Matching a wanted formation energy among crystals of space group P-6m2 that contain iridium

Which of 10 crystals of space group P-6m2 that contain iridium has a formation energy of 0.0809 eV/atom, within 0.0200 eV/atom? To find out, the formation energy is calculated with LDA in VASP 6.6.1, one candidate at a time.

Earlier calculations supply one number per candidate, the mean nearest-neighbour distance:

```
candidate,mean nearest-neighbour distance (Å)
Pd3Ir,2.701
Rh3Ir,2.665
Al3Cu3Ir2,2.424
Al6CuIr,2.470
PdIrRu2Si2,2.475
Au2PtIr,2.752
Ir3Ru3W2,2.677
IrRu5,2.614
Ir3Ru7,2.621
LiIr6P4,2.380
```

Earlier results for crystals of space group P-6m2 that contain iridium show that those with a larger mean nearest-neighbour distance mostly have a higher formation energy. This guides the choice of the next candidate.

Calculated first, Au2PtIr yields a formation energy of 0.2531 eV/atom. That is too high, so the next candidate should have a smaller mean nearest-neighbour distance: Rh3Ir, at 2.665 Å. It gives 0.0119 eV/atom. A straight line through the last two results puts the target at a mean nearest-neighbour distance of about 2.690 Å. Of the crystals left, Pd3Ir comes nearest, at 2.701 Å, and gives 0.0767 eV/atom. This crystal meets the target, and the search stops here.